Among 17 crystals that contain aluminium, the aim is to find one whose Young's modulus equals 281 GPa to within 10 GPa. Candidates are calculated one after another with PET-OMat-S in UPET.

The volume per atom of the candidates, as obtained in earlier calculations, is summarised in the following table.

| candidate | structure | volume per atom (Å³) |
|---|---|---|
| AlGa2InSb4 | Cm | 31.617 |
| AlIn3Co2Ni2 | I4mm | 14.601 |
| ScAl3 | Cu3Au type | 17.294 |
| CrAlMo4N6 | R3 | 9.595 |
| YAl2InN4 | P-42m | 13.655 |
| AlGa2In3Sb6 | C2 | 33.218 |
| Al4As2PN | R3m | 19.352 |
| Mn2Al3InCo2 | Fmmm | 13.203 |
| Al4NiCu2Ag | Pmmm | 13.763 |
| Al2GaIn2Sb5 | Cm | 32.534 |
| AlCuAg2 | Cm | 15.531 |
| Al5Cu3Ag2 | C2/m | 15.504 |
| AlFeO3 | R32 | 9.640 |
| AlGa2AsP2 | I-4m2 | 21.786 |
| Al2Cu5Ag | R-3m | 13.221 |
| Sc3Al3Ga2Pt | P-62m | 17.916 |
| Sc2AlInN4 | Cm | 11.160 |

Within crystals that contain aluminium, earlier results link a larger volume per atom to a smaller value of Young's modulus in most cases. The candidates are chosen accordingly. First, AlGa2In3Sb6 is calculated, giving a Young's modulus of 55 GPa. The result lies below the target. The search therefore moves to AlCuAg2, whose volume per atom is smaller at 15.531 Å³, and obtains 87 GPa. Because the result is too low, AlFeO3 is calculated next. Its volume per atom of 9.640 Å³ is smaller, and it yields 275 GPa. This crystal fulfils the condition, which concludes the search.